The target is a strain normal to the plane of -0.43 % for LiMnAs (P4/nmm), within 0.05 %. The setting to vary is biaxial strain in the (100) plane. Each run uses PBEsol in VASP. The settings at which a calculation may be performed are restricted to -1, -0.5, +0.5 and +1 %.

The first run is at -1 %. It gives 0.53 %. So far the result was too high. It is known that a crystal that is stretched in a plane usually gets thinner across it. That pointed to -0.5 % as the next setting. The run gave 0.27 %. Draw a straight line through the last two results. It meets the target near +0.85 %. The closest setting is +1 %, which gives -0.55 %. The results at -0.5 % and +1 % bracket the target. A run at +0.5 % lies in between. It gives -0.28 %. No setting meets the target of -0.43 %. The target lies between the results for +0.5 % and +1 %. These two settings are neighbours. Neither result is within the tolerance. The closest is +1 %, at -0.55 %. A straight line between the two results reaches -0.43 % at about +0.78 %.